Finding a given ionisation energy among films that contain iodine

The ionisation energy of 8 films that contain iodine is calculated one by one with PBEsol (unnamed code) until one reaches 5.6 eV within 0.1 eV.

Candidates with their mean nearest-neighbour distance, as calculated before:

| candidate | crystal structure | film | mean nearest-neighbour distance (Å) |
|---|---|---|---|
| Cs3Rb3IBr2Cl3(100) | Cmm2 | 8.7 Å | 3.425 |
| InTlI2(010) | – | 12 Å, Tl at the surface | 3.230 |
| AgIO4(001) | I4_1/a | 5.8 Å | 1.885 |
| CuAgI2(11-20) | P3m1 | 8.6 Å | 2.578 |
| Rb2SiI5Br(100) | I4mm | 11.8 Å | 2.836 |
| SrBiIO2(100) | Cmcm | 8.8 Å | 2.443 |
| SrCaSbI(110) | P4/mmm | 16.5 Å | 3.164 |
| Cs3RbI2Br2(10-10) | R-3m | 7.4 Å | 3.472 |

For films that contain iodine, earlier results give a trend: where the mean nearest-neighbour distance is larger, the ionisation energy is mostly lower. The choice of candidates follows this.

First candidate: AgIO4(001). Ionisation energy: 7.0 eV. Above target. The next candidate, SrBiIO2(100), has a larger mean nearest-neighbour distance of 2.443 Å and returns 5.7 eV. This crystal fits. No further candidates checked.